In this exercise we ask at which share of S replaced by Se the mean nearest-neighbour distance of GeS (R3m) reaches 2.6112 Å, within 0.0060 Å. We answer the question with rVV10 calculations in VASP. Keep in mind that runs are available only at 0, 25, 50, 75 and 100 %, so the answer has to be one of these values.

We begin with a run at 100 %, which gives 2.6982 Å. Since the first run already sat at an end of the range and came out too high, the search can only move the other way. 75 % gives 2.6149 Å. The value 2.6149 Å at 75 % meets the target, so we stop here, having made two runs.